The goal is the biaxial strain in the (0001) plane at which MgCdSeS (P3m1) has a volume per atom of 26.07 Å³, to within 0.03 Å³. Each run uses revTPSS in VASP. Calculations can be done for -0.75, 0, +0.75 and +1.5 % and for no other setting.

A first calculation at +1.5 % gives 26.46 Å³.

The value so far is too high. Since stretching a crystal usually gives it more volume, the next setting is 0 %. It gives 26.07 Å³.

The target is 26.07 Å³, and this result lies within the tolerance. We stop here.